We ask at which biaxial strain in the (001) plane the strain normal to the plane of Pb3Te2S (I4/mmm) reaches 0.6 %, within 0.1 %, and answer this with PET-OMat-S calculations in UPET. Calculations are available only at the following settings: -1.6, -0.8, +0.8 and +1.6 %.

At +0.8 %, the initial run returns −0.3 %. The current value is too low, and the physics offers a clear guide here: a crystal that is stretched in a plane usually gets thinner across it. Following this, the search turns to −0.8 %, where the value is 0.3 %.

The last two runs, joined by a straight line, point to roughly −1.60 %. At −1.6 %, the closest setting available, the value is 0.6 %. This meets the target of 0.6 % within the tolerance, which concludes the search after three runs.